## Looking through crystals of three elements for a target band gap

You wanted to know which of the 8 crystals of three elements has a band gap of 3.546 eV, within 0.100 eV. Since the band gap has to be calculated for one candidate at a time, I ran them one after another with PBEsol0 in VASP. I should add that the structures used here had already been relaxed with PBEsol.

The mean atomic mass was known beforehand for all candidates, and I have listed it in the table below.

\begin{tabular}{lrr}
\hline
candidate & structure & mean atomic mass (u) \\
\hline
Ce2SnO6 & P-3m1 & 54.99 \\
NaMgAs & P4/nmm & 40.74 \\
In4Sb3P & P-4m2 & 106.94 \\
LiCuO2 & C2/m & 25.62 \\
Hg2SeS & P-4m2 & 128.05 \\
Ga5InAs6 & P3m1 & 76.08 \\
ZrGeO4 & Cmmm & 37.98 \\
TiGeO4 & Cmmm & 30.75 \\
\hline
\end{tabular}

Among crystals of three elements, a higher mean atomic mass has mostly gone with a smaller band gap in earlier results, which helped decide which candidate to try.

For Hg2SeS, the first one I calculated, the result was 0.849 eV. Since the result was below the target, I moved to NaMgAs, with a lower mean atomic mass of 40.74 u, and got 2.407 eV. The value fell short, so I went on to TiGeO4, whose mean atomic mass of 30.75 u is lower. It came out at 3.553 eV. This time the result was 3.553 eV for TiGeO4, close enough to 3.546 eV, and three runs had been enough.